Which crystal, of 10 crystals of space group I-4m2, reaches a shear modulus of 34 GPa, within 4 GPa? Candidates are calculated singly with GFN1-xTB in tblite 0.8.0. From earlier calculations, the mean nearest-neighbour distance is known for every candidate:

| candidate | mean nearest-neighbour distance (Å) |
|---|---|
| Si4GeC5 | 1.94 |
| TiSi4C5 | 1.92 |
| Ge4C | 2.30 |
| Si2Sn | 2.50 |
| Al2GaAsP2 | 2.40 |
| B3PN2 | 1.68 |
| Al5In2P7 | 2.43 |
| Si4SnC5 | 1.94 |
| AlGa4SbAs4 | 2.49 |
| Si4PbC5 | 1.96 |

In earlier results for crystals of space group I-4m2, mean nearest-neighbour distance and shear modulus mostly move in opposite directions. A candidate with a larger mean nearest-neighbour distance is therefore expected to have a lower shear modulus. TiSi4C5 comes first. Its shear modulus is 93 GPa. The last result is too high. A larger mean nearest-neighbour distance points to Ge4C (2.30 Å), which gives 44 GPa. Linear estimate: a mean nearest-neighbour distance of about 2.38 Å. Nearest remaining candidate: Al2GaAsP2, at 2.40 Å. Result: 35 GPa. This is the crystal that was looked for, so the search ends.